To find the share of Se replaced by Te at which the density of GaInSeS (P-6m2) comes to 5.056 g/cm³, give or take 0.010 g/cm³, I did a series of PBE+D3(BJ) runs in VASP. I have 0, 16.7, 50, 83.3 and 100 % to choose from when setting up runs, and nothing in between.

First run: 100 %, result 5.104 g/cm³. The next run uses 50 % and gives 4.967 g/cm³. I chose it because the first run, made at the extreme setting, gave a result that was too high, so only settings on one side were left. A straight line through the last two runs reaches the target at about 82 %. The nearest setting available is 83.3 %, which gives 5.062 g/cm³. This lies within the tolerance, which ends the search after three runs.